Calculations in VASP with PBEsol are used here. They should find the strain along [110] under uniaxial stress at which NaCuSe (P4/nmm) reaches a uniaxial stress of -1.156 GPa, within 0.100 GPa. Each run must use one of the listed settings. These are -2.4, -1.2, +1.2 and +2.4 %.

First try: +2.4 %. This gives 0.919 GPa. Here the result is too high. It is known that more stretching needs more tensile stress. Following this, we try -1.2 %. It yields -0.559 GPa. The linear estimate from the last two runs is -2.7 %. Nearest to that is -2.4 %, which gives -1.195 GPa. This is within the tolerance. The search ends.